# Search over biaxial strain in the (0001) plane for a set strain normal to the plane of NbWP2Br2 (P-6m2)

The question is which biaxial strain in the (0001) plane brings the strain normal to the plane of NbWP2Br2 (P-6m2) to 0.80 %, within 0.10 %. Calculations with rev-vdW-DF2 in VASP 6.6.1 answer it. The available settings are -1.6, -0.8, +0.8 and +1.6 %. No others can be run.

Starting at +0.8 % yields −0.54 %. So far the result is too low. Since a crystal that is stretched in a plane usually gets thinner across it, the next setting is −1.6 %. It gave 1.10 %. A straight line through the last two runs reaches the target near −1.16 %. The nearest available setting is −0.8 %. It gives 0.53 %. The search finds no suitable setting. −1.6 % and −0.8 % are adjacent, and 0.80 % lies between their results. Both miss the tolerance. The best of the two is −0.8 %, at 0.53 %. A linear estimate places the target at about −1.18 %.